Among 12 crystals that contain platinum, one with a density of 20.75 g/cm³, within 0.60 g/cm³, was sought by calculating candidates in sequence with VASP and r2SCAN.

Below, each candidate is listed with its mean atomic mass, which is already known.

| candidate | structure | mean atomic mass (u) |
|---|---|---|
| SrPdPt | Imma | 130 |
| PdPt3Si2 | Amm2 | 125 |
| CsRb3Pt2Cl12 | P-4m2 | 67 |
| PdPtSiGe | Pmn2_1 | 101 |
| MnCoPdPt | Pmm2 | 104 |
| TaPt3 | Pmmn | 192 |
| La4PtO8 | Cmmm | 68 |
| TaPt | CsCl type | 188 |
| PdPtSi2 | P2_1/m | 89 |
| CoPt2Si6 | Immm | 69 |
| Rb2PtH6 | Fm-3m | 41 |
| SrPt2 | cubic Laves | 159 |

The choice was guided by earlier results for crystals that contain platinum, in which a higher mean atomic mass mostly came with a higher density.

I began with La4PtO8, which gave 7.75 g/cm³.

This is too low, so I turned to a crystal with a higher mean atomic mass: TaPt3, whose mean atomic mass is 192 u. It gave 20.33 g/cm³.

This crystal is the one that was sought, and the search ended after two runs.